We want the in-plane Young's modulus of MoTeSe (single layer) to come to 78.1 N/m, give or take 0.7 N/m, by changing the share of Se replaced by S. Each run is a calculation with Stillinger-Weber in LAMMPS 22 Jul 2025. Only the following settings are available for runs: 0, 25, 50, 75 and 100 %.

We begin at 100 % and obtain 75.2 N/m.

An initial calculation at the limit of the range gave a value below the target. Only settings in one direction are therefore left, and 75 % follows with 78.3 N/m. That is within the tolerance, and the search is complete.